### Matching a desired ionisation energy within films with (11-20) faces

Among 14 films with (11-20) faces, we look for one with an ionisation energy of 4.74 eV within 0.10 eV. The ionisation energy is calculated for one candidate at a time with PBE in Quantum ESPRESSO.

Earlier calculations provide the band gap for every candidate. The following table collects these values.

| candidate | crystal structure | film | band gap (eV) |
|---|---|---|---|
| CaAl2Si2(11-20) | P-3m1 | 4.2 Å | 0.746 |
| Zn2SeS(11-20) | P3m1 | 7.9 Å | 2.332 |
| Ga3AsP2(11-20) | P3m1 | 5.9 Å | 0.461 |
| NaYS2(11-20) | R-3m | 4.0 Å | 3.123 |
| AlGaPN(11-20) | P3m1 | 8.9 Å | 0.583 |
| Sc2AlInN4(11-20) | P3m1 | 8.7 Å | 1.412 |
| Sr2ClF3(11-20) | R3m | 6.3 Å | 4.722 |
| KYF4(11-20) | R-3m | 4.0 Å | 6.532 |
| BiSb(11-20) | R3m | 11.2 Å | 0.145 |
| MgSnAs2(11-20) | R3m | 4.3 Å | 1.256 |
| PbSb2O6(11-20) | P-31m | 10.8 Å | 2.312 |
| Ga2In3AsP4(11-20) | R3m | 6.2 Å | 0.634 |
| SrZn2N2(11-20) | P-3m1 | 3.6 Å | 0.487 |
| ScAlN2(11-20) | R-3m | 9.2 Å | 0.987 |

Earlier results for films with (11-20) faces show that those with a larger band gap mostly have a higher ionisation energy. This guides the choice among the candidates. For PbSb2O6(11-20), the first candidate, the ionisation energy is 7.21 eV. The result is above the target. A smaller band gap is chosen next: BiSb(11-20), with 0.145 eV, which gives 4.41 eV. The last two results, joined by a straight line, point to a band gap of about 0.400 eV. Ga3AsP2(11-20) is nearest among those left (0.461 eV) and gives 5.27 eV. By the search rule and the results so far, the wanted crystal should have a band gap from 0.145 eV to 0.461 eV. Among the untried candidates, none has a band gap in this range. The search therefore ends here. The closest result is 4.41 eV, obtained for BiSb(11-20).